You vary the biaxial strain in the (0001) plane for Ba3BPO3 (P6_3/mmc) until its band gap comes to 1.803 eV within 0.006 eV. The calculations run in the unnamed code with r2SCAN. Only the settings -1, 0, +1 and +2 % are available for runs.

You start at 0 % and obtain 1.758 eV. Too low, and with only one point you cannot tell the direction. The next run, at −1 %, gives 1.800 eV. With this result the search is complete.